Search over biaxial strain in the (001) plane for MgGeN2 (Pna2_1). Target minimum direct gap: 2.77 eV ± 0.01 eV. Method TPSS, program VASP. Before this step, each structure was relaxed with PBE. The grid of settings is fixed at -2.25, -1.5, -0.75 and 0 %, so every run has to use one of these.

First run at 0 % gives 2.60 eV.

Run one sat at the edge of the available settings and came out too low. With one side left to search, −0.75 % is next. Result: 2.72 eV.

The last step helped but fell short. Going on to −1.5 % gives 2.75 eV.

A straight line through the last two runs reaches the target near −2.00 %. Nearest available setting −2.25 % gives 2.77 eV.

Close enough to the target of 2.77 eV. Search finished.